### Sheets that contain sulfur screened by electron affinity

Out of 13 sheets that contain sulfur, one with an electron affinity of 4.935 eV is sought, within 0.090 eV. Each candidate is calculated in turn with r2SCAN in VASP 6.6.1. The crystal structures were relaxed beforehand with rev-vdW-DF2. The table below gives the band gap of every candidate, taken from earlier calculations.

| candidate | form | band gap (eV) |
|---|---|---|
| Sn2SeS | single layer | 1.455 |
| MnPtS4 | single layer | 0.949 |
| Ge2SeS | 3 layers | 1.304 |
| ZrSeS | 2 layers | 0.915 |
| Sc2Ge2S5 | 2 layers | 1.153 |
| Pb3SO6 | 2 layers | 3.217 |
| GeS | single layer | 1.930 |
| CdSnP2S6 | 2 layers | 1.902 |
| GeSnS3 | 2 layers | 1.773 |
| WS2 | 2 layers | 1.575 |
| CrPS4 | 2 layers | 1.201 |
| MoS2 | 3 layers | 1.234 |
| CrSBr | 2 layers | 0.906 |

The search relies on a trend seen in earlier results for sheets that contain sulfur. Those with a larger band gap mostly have a smaller electron affinity.

1. GeS is calculated first. The result is 3.236 eV.
2. Since the value is too low, ZrSeS is chosen next for its smaller band gap, 0.915 eV. It gives 5.258 eV.
3. A straight line through the last two results reaches the target at a band gap near 1.077 eV. Next is Sc2Ge2S5, closest at 1.153 eV, which gives 4.973 eV.

The result meets the target value 4.935 eV. This crystal is the one sought, found after three runs.